The search concerns which of 13 crystals that contain nitrogen has an effective hole mass of 0.541 mₑ to within 0.050 mₑ. Candidates are evaluated one by one using PBE in GPAW.

Below, the candidates are given with the minimum direct gap known from earlier calculations.

| candidate | minimum direct gap (eV) |
|---|---|
| ZrSi5N8 (Pm) | 2.68 |
| InAlN2 (P4/mmm) | 2.12 |
| Sc3In2N5 (Immm) | 1.16 |
| ZrHfSi2N4O2 (P1) | 2.94 |
| Ge2SnN4 (Imma) | 0.47 |
| Al4N3F3 (C2) | 3.06 |
| YScAl2N4 (P4mm) | 0.30 |
| Al2Ga3InN6 (Cm) | 1.69 |
| ScAl2InN4 (P4mm) | 0.86 |
| La4S3N2 (Pnnm) | 1.72 |
| ScAlGaN3 (P3m1) | 2.10 |
| ZrHfN2F2 (P-4m2) | 3.59 |
| CaCN2 (R-3m) | 4.38 |

The choice of candidates is guided by earlier results for crystals that contain nitrogen, in which those with a larger minimum direct gap mostly show a larger effective hole mass.

The search begins with YScAl2N4, for which an effective hole mass of 0.356 mₑ is calculated. As the result is too low, ScAl2InN4 is calculated next, its minimum direct gap of 0.86 eV being larger. It yields 0.559 mₑ. This result is within the tolerance, so this crystal was identified as the one sought.